Finding the biaxial strain in the (0001) plane that gives GeSn4Te2S3 (R3m) a chosen mean nearest-neighbour distance

The task: find the biaxial strain in the (0001) plane at which GeSn4Te2S3 (R3m) has a mean nearest-neighbour distance of 2.889 Å, within 0.002 Å. We calculate with PBE in the unnamed plane-wave code. Here the calculation accepts only a few settings, namely -1, -0.5, 0, +0.5 and +1 %.

The first run, at 0 %, gives 2.897 Å. The last value is too high, and stretching a crystal usually moves its atoms apart. So we step to -1 %, where the calculation returns 2.881 Å.

We fit a straight line to the last two runs and read off about -0.50 %. The run at -0.5 %, nearest to that, gives 2.888 Å. The result matches 2.889 Å within the tolerance, which ends the search.